# Matching a required ionisation energy within films that contain iodine

The search covers 13 films that contain iodine. Target: an ionisation energy of 5.250 eV, tolerance 0.030 eV. Each candidate is calculated separately with PBEsol in GPAW 26.7.0.

Candidate band gaps from earlier calculations are tabulated below.

| candidate | crystal structure | film | band gap (eV) |
|---|---|---|---|
| Li3ICl2(110) | I4/mmm | 13.7 Å | 4.7 |
| Cs2RbI3(110) | I4/mmm | 11.3 Å | 3.9 |
| Ag3IBr2(110) | I4/mmm | 5.8 Å | 1.3 |
| InI(001) | Cmcm | 7.0 Å | 1.7 |
| Zn2AsI(11-20) | P3m1 | 8.3 Å | 1.6 |
| BaIF(100) | P4/nmm | 13.8 Å | 3.8 |
| In2IBr(010) | Amm2 | 7.0 Å | 1.4 |
| CsI3(010) | Pnma | 6.8 Å | 1.9 |
| CsBaI3(010) | Pnma | 7.9 Å | 3.5 |
| Rb2IBr(110) | P4/mmm | 7.1 Å | 4.1 |
| LiI(110) | rock salt | 10.5 Å | 3.6 |
| MgScSe2I(100) | I-4m2 | 4.3 Å | 1.7 |
| CuI(110) | zinc blende | 10.5 Å | 1.6 |

Among films that contain iodine, band gap and ionisation energy mostly rise together in earlier results: a larger band gap goes with a higher ionisation energy. The search uses this.

Candidate 1: Li3ICl2(110). Result: 6.167 eV. To bring the value down, a crystal with a smaller band gap is taken: InI(001), at 1.7 eV. Its result is 5.246 eV. This crystal meets the target of 5.250 eV within tolerance. The search ends after two runs.